The biaxial strain in the (0001) plane that gives Hf2Pt2Se7S (P3m1) a chosen density

This search looks for the biaxial strain in the (0001) plane that brings the density of Hf2Pt2Se7S (P3m1) to 8.39 g/cm³. A deviation of up to 0.01 g/cm³ is accepted. All runs use PBE+D3(BJ) in VASP 6.6.1. Only the settings -0.75, 0, +0.75 and +1.5 % were available for the runs.

At +0.75 %, the calculation yields 8.24 g/cm³. The value obtained so far is too low. Since stretching a crystal usually lowers its density, the search moves to −0.75 %. This run gives 8.39 g/cm³. The search stops here. The setting −0.75 % yields 8.39 g/cm³, meeting the target after two runs.